**Picking a crystal with a given band gap from crystals of three elements**

We are looking for a crystal among 12 crystals of three elements with a band gap of 2.715 eV, give or take 0.100 eV. Each candidate is calculated in turn with PW91 in GPAW. Before these calculations, all structures were relaxed with r2SCAN. We already have the mean atomic mass for each candidate, so we list it here:

| candidate | mean atomic mass (u) |
|---|---|
| MoPb2O5 (C2/m) | 73.8 |
| Ta2NbN3 (P3) | 82.8 |
| Zn2SeS (P3m1) | 60.4 |
| Si5Ge6Sn (Pm) | 57.9 |
| YInN2 (P-3m1) | 57.9 |
| ZrWTe4 (Pc) | 130.9 |
| Ta2WN3 (P3) | 98.0 |
| YInN2 (P3m1) | 57.9 |
| MgGeO3 (Cm) | 29.0 |
| AlNO4 (P3_121) | 17.5 |
| W3Mo5N8 (Cm) | 71.5 |
| Pb2SO5 (C2/m) | 65.8 |

Earlier results for crystals of three elements show that those with a higher mean atomic mass mostly have a smaller band gap. We use that to pick the next candidate.

1. The first candidate, ZrWTe4, gives 0.000 eV.
2. That is too low. The next candidate, MoPb2O5, has a lower mean atomic mass (73.8 u) and gives 2.722 eV.

This crystal meets the target of 2.715 eV within the tolerance, and the search ends.